Screening crystals of three elements for a given formation energy

The goal is a crystal with a formation energy of -1.210 eV/atom. A deviation of up to 0.060 eV/atom is accepted. There are 8 crystals of three elements to choose from. We calculate them one by one with PBEsol in GPAW 26.7.0. The table below gives the known mean atomic mass of each candidate.

```
candidate  structure  mean atomic mass (u)
TiAl5Co       P4/mmm                    35
VMoSe4            Pc                    77
Cd4As2S         P3m1                    90
VWC2            P3m1                    65
Mg2BrCl3       P-6m2                    39
SnPbO3          P4mm                    75
Pd3Pt3Si2       Pmmm                   120
MgZnO2        P6_3mc                    30
```

The choice follows a trend seen in earlier results for crystals of three elements. Those with a higher mean atomic mass mostly have a higher formation energy. The first candidate is SnPbO3. Its formation energy comes out at -1.453 eV/atom. This lies below the target. We therefore try Cd4As2S, whose mean atomic mass is higher, at 90 u. Its result is -0.086 eV/atom. The last two results define a straight line. It meets the target at a mean atomic mass of about 78 u. VMoSe4, at 77 u, is nearest among those left. It yields -0.349 eV/atom. No crystal was found. The window for the mean atomic mass was 75 u to 77 u. This window follows from the data and from the rule behind the search. None of the untried candidates falls inside it. The closest result was -1.453 eV/atom, for SnPbO3.